The task was to identify which of 12 crystals of space group Pmmm has a formation energy of -2.906 eV/atom within 0.100 eV/atom. The formation energy was computed successively for individual candidates with r2SCAN in VASP. The following table gives the mean nearest-neighbour distance of the candidates, taken from earlier calculations.

\begin{tabular}{lr}
\hline
candidate & mean nearest-neighbour distance (Å) \\
\hline
Sn4SeS3 & 2.91 \\
ZrTi2WSi4 & 2.59 \\
TiNbAl12W2 & 2.68 \\
BaZrHfPbO6 & 2.25 \\
Ta3Nb5 & 2.85 \\
CoCuAgSn & 2.65 \\
PbSnS2 & 2.92 \\
TiSi3O8 & 1.79 \\
CsKNa2Au4 & 3.14 \\
TaIrO4 & 2.00 \\
ScHfGa4 & 2.62 \\
NbAlCuRu & 2.63 \\
\hline
\end{tabular}

Earlier results establish a tendency within crystals of space group Pmmm: those with a larger mean nearest-neighbour distance mostly have a higher formation energy. The candidates were chosen with this in mind.

The calculation for PbSnS2, taken first, gives -0.531 eV/atom. With the value above the target, the search moved to TaIrO4, a crystal with a smaller mean nearest-neighbour distance (2.00 Å), which gives -1.958 eV/atom. The value lies above the target. The next candidate, TiSi3O8, has a smaller mean nearest-neighbour distance of 1.79 Å and gives -2.954 eV/atom. The result lies within the tolerance, and this crystal is therefore the one sought.